Search among single layers for a given electron affinity

Goal: an electron affinity of 5.1 eV, within 0.1 eV, among 9 single layers. One candidate per run, calculated with PBEsol in GPAW. The following band gaps come from earlier calculations on the candidates.

| candidate | band gap (eV) |
|---|---|
| Al4P3N | 1.21 |
| In4Se5S | 0.40 |
| CdAsO3 | 1.13 |
| HgBiSeS2 | 0.73 |
| Al3BP4 | 1.40 |
| Ga3Te2Se | 1.55 |
| InGeBiSe4 | 0.72 |
| AlP | 2.27 |
| Ga3Tl3Se4S2 | 1.18 |

Among single layers, earlier results show that a larger band gap mostly goes with a smaller electron affinity. This guides the choice of candidates.

First, CdAsO3 is calculated. Its electron affinity is 6.2 eV. To lower the result, Ga3Te2Se is tried, with a larger band gap of 1.55 eV. It gives 3.6 eV. The linear estimate from the last two results is a band gap of about 1.31 eV. The closest candidate left is Al3BP4, at 1.40 eV, which gives 4.0 eV. A straight line through the last two results puts the target at a band gap of about 0.99 eV. Of the remaining candidates, Ga3Tl3Se4S2 comes nearest (1.18 eV) and gives 4.7 eV. The search ended without a match. Based on the results so far and the search rule, the wanted crystal should have a band gap between 1.13 eV and 1.18 eV, but no untried candidate falls in that range. The closest result was that of Ga3Tl3Se4S2, at 4.7 eV.